# Which biaxial strain in the (001) plane gives La2TeO2 (I4/mmm) the minimum direct gap we want?

I want the minimum direct gap of La2TeO2 (I4/mmm) to come to 2.182 eV, within 0.009 eV, and I search for the biaxial strain in the (001) plane that achieves this with TPSS calculations in VASP 6.6.1. Before these calculations, I relaxed the crystal structures with a different method, PBE. Runs are available at -2, -1, 0, +1 and +2 % and at no other setting.

My first run, at 0 %, gives 2.245 eV.

Since the result is too high and one run shows no direction, I add a run at -1 %. It gives 2.186 eV. This is within the tolerance of the target, so I stop here after two runs.